For Ga2O3 (C2/m), where does the band gap hit 2.038 eV, to within 0.030 eV, as we vary the biaxial strain in the (010) plane? We find out with PBEsol in the unnamed plane-wave code. Now, runs can be done at -1.5, 0, +1.5 and +3 %, but not at any other setting.

Beginning at +3 %, the result is 1.842 eV.

An extreme setting was tried first, and its value is too low. The search therefore moves to the remaining side, starting with 0 %, which yields 2.219 eV.

Drawing a straight line through the last two points puts the target near +1.4 %, so we go to +1.5 %, the closest available setting, and get 2.036 eV.

So we have hit the target of 2.038 eV within the tolerance, and it took three runs in total.